### Finding a crystal with a target band gap among crystals of three elements

Which of 10 crystals of three elements has a band gap of 4.729 eV, within 0.100 eV? We calculate the band gap one candidate at a time with HSE06 in VASP. The crystal structures had been relaxed with PBE before these calculations.

The following table gives the known mean atomic mass for all candidates.

```
candidate,structure,mean atomic mass (u)
ZnPb2S3,P3m1,96
MnGa2Se4,I-42m,73
YbMg2Bi2,P-3m1,128
K3GaSe3,P2_1/c,61
Si3Ge2C5,P3m1,29
Ga4B3P7,Cm,38
TiSiO4,F222,23
ScGa2N3,P3m1,38
LiYTe2,R3m,88
SiGeO4,P2_12_12,27
```

Earlier results for crystals of three elements show that those with a higher mean atomic mass mostly have a smaller band gap. This guides the choice of candidates.

1. The first result, for YbMg2Bi2, is 0.904 eV.
2. To raise the value, the next candidate has a lower mean atomic mass. This is Ga4B3P7 at 38 u, giving 1.381 eV.
3. Since the value is below the target, we turn to SiGeO4, with a lower mean atomic mass of 27 u. It returns 4.782 eV.

The result is close enough to 4.729 eV, and this crystal completes the search.